# Choosing from crystals that contain sulfur by band gap

Which of 10 crystals that contain sulfur has a band gap of 2.6 eV, within 0.1 eV? I calculated the band gap for one candidate at a time, using RPBE in Elk. The crystal structures had been relaxed with PBE before these calculations. For every candidate, the mean atomic mass is known in advance:

| candidate | structure | mean atomic mass (u) |
|---|---|---|
| ZnCdHg4Te4S2 | P3m1 | 130 |
| Zn2SeS | P-4m2 | 60 |
| Na2S | antifluorite | 26 |
| AlInS3 | P6_3/mmc | 48 |
| Li2S | antifluorite | 15 |
| Zn2SeS | R-3m | 60 |
| Cs2S | antifluorite | 99 |
| K2S | antifluorite | 37 |
| Hg2SeS | P-4m2 | 128 |
| Rb2S | antifluorite | 68 |

The choice of candidates rests on earlier results for crystals that contain sulfur: those with a higher mean atomic mass mostly have a smaller band gap.

I started with AlInS3. Its band gap comes out as 1.1 eV.

Below the target. Li2S has a lower mean atomic mass, 15 u, and gives 3.5 eV.

The last two results give a linear estimate of about 27 u for the mean atomic mass. Among the remaining candidates, Na2S is nearest at 26 u. It gives 2.7 eV.

This crystal is the one being sought, so the search ends after three runs.